Finding the pressure that gives Co2Sn3Pb (Fmm2) a chosen lattice parameter c

This section searches for the pressure that gives Co2Sn3Pb (Fmm2) a lattice parameter c of 8.854 Å, within 0.008 Å, using HISS+SOC in the unnamed plane-wave code. Runs are limited to 0, 2, 4, 6 and 8 GPa, and no other setting can be chosen.

The first run, at 8 GPa, gives 8.693 Å. The next run uses 4 GPa. It was chosen because the value so far is too low and because pressure usually shortens the lattice parameters. The result is 8.764 Å. A straight line through the last two runs reaches the target at about −1.1 GPa. The nearest setting available is 0 GPa, which gives 8.850 Å. This meets the target within the tolerance, and the search is complete after three runs.